There are 12 candidates, all of them crystals of two elements. We want one with a mean nearest-neighbour distance of 2.5761 Å, accurate to 0.0400 Å. The calculations use LDA, run in SIESTA 5.4.2.

We already have the mean atomic mass for each crystal. It is shown in the table.

| candidate | structure | mean atomic mass (u) |
|---|---|---|
| ZrSn2 | Cmcm | 109.5 |
| MoO3 | Cmcm | 36.0 |
| TlP | CsCl type | 117.7 |
| CaS | rock salt | 36.1 |
| RbAu5 | P6/mmm | 178.4 |
| Nb2O5 | I4/mmm | 38.0 |
| HfSe | WC type | 128.7 |
| AuPt | WC type | 196.0 |
| Ta3Pd2 | I4/mmm | 151.1 |
| CuSe | Pmmn | 71.3 |
| MoN | NiAs type | 55.0 |
| AlN | P4_2/mnm | 20.5 |

Among crystals of two elements, a higher mean atomic mass mostly goes with a larger mean nearest-neighbour distance. This is known from earlier results. It helps us choose the next candidate.

A first calculation for Nb2O5 yields a mean nearest-neighbour distance of 1.8971 Å.

Too low. Next comes TlP, with a higher mean atomic mass of 117.7 u. It yields 3.0281 Å.

A straight line through the last two results puts the target at a mean atomic mass of about 85.8 u. Of the remaining crystals, CuSe comes nearest, with 71.3 u. It gives 2.4111 Å.

The result falls short of the target. The next candidate should have a higher mean atomic mass. We take ZrSn2, whose mean atomic mass is 109.5 u, and obtain 2.9442 Å.

Step one is to fix the range. By the search rule and the results so far, the mean atomic mass of the wanted crystal lies between 71.3 u and 109.5 u. Step two is to compare the untried candidates with this range. No candidate falls within it. The closest result stays with CuSe, at 2.4111 Å.